The task is to find the biaxial strain in the (001) plane at which Ba3Ge2B6O16 (P-1) has a minimum direct gap of 4.479 eV, to within 0.004 eV. The answer is sought through PBEsol calculations in GPAW 26.7.0. Runs can be performed only at -2, -1, 0, +1 and +2 %.

The search begins at 0 %, which gives 4.436 eV. With the value too low and only one run available, the direction is unknown, and a second run at +1 % returns 4.392 eV. Drawing a straight line through the two latest results gives roughly -1.0 %. The run is made at -1 %, the nearest available, and returns 4.468 eV. The previous step moved towards the target without reaching it. Continuing to -2 % yields 4.486 eV. The search ends without a setting within the tolerance. Neighbouring settings -2 % and -1 % give results on either side of 4.479 eV. Of these, -2 % is closer, with 4.486 eV. Interpolating linearly places the target at about -1.6 %.